We search for the biaxial strain in the (0001) plane that brings the volume per atom of CuH (wurtzite) to 7.350 Å³. The tolerance is 0.010 Å³. All runs use LDA in VASP. We can run at -2.4, -1.2, 0, +1.2 and +2.4 %. No other settings are possible.

The first run, at -1.2 %, gives 7.415 Å³. The current value is too high. The next setting follows from physics, because stretching a crystal usually gives it more volume. We choose -2.4 %. It yields 7.345 Å³. This falls within the tolerance of the target value, 7.350 Å³. The search ends after two runs.